Volume per atom of LuScO3 (P3m1) as a function of biaxial strain in the (0001) plane

We want the biaxial strain in the (0001) plane at which LuScO3 (P3m1) has a volume per atom of 12.117 Å³, give or take 0.010 Å³. I used SevenNet-0 in SevenNet to find it. The settings available to me are 0, +1.2, +2.4 and +3.6 %, and nothing in between.

Starting at 0 %, I got 12.027 Å³. The current value is too low. The relevant fact here is that stretching a crystal usually gives it more volume. Following it, the next setting is +2.4 %. That run gives 12.208 Å³. A linear estimate through the last two runs points to about +1.2 %. +1.2 % is the nearest setting available, and it gives 12.119 Å³. This one is within the tolerance. The search is finished.